Target: an in-plane stress of 2.88 GPa for SiC (wurtzite), within 0.70 GPa. I vary the biaxial strain in the (0001) plane and calculate with Vashishta, using LAMMPS. The available settings are -1.5, -0.75, +0.75 and +1.5 %, and nothing in between.

First run, at +1.5 %: 6.26 GPa. I need to correct a value that is too high. Given that more stretching needs more tensile stress, the setting to try is -0.75 %. It yields -3.52 GPa. Drawing a straight line through the last two results, I expect the target at about +0.72 %. At +0.75 %, the nearest setting, the result is 3.26 GPa. This is close enough to 2.88 GPa. The search ends after three runs.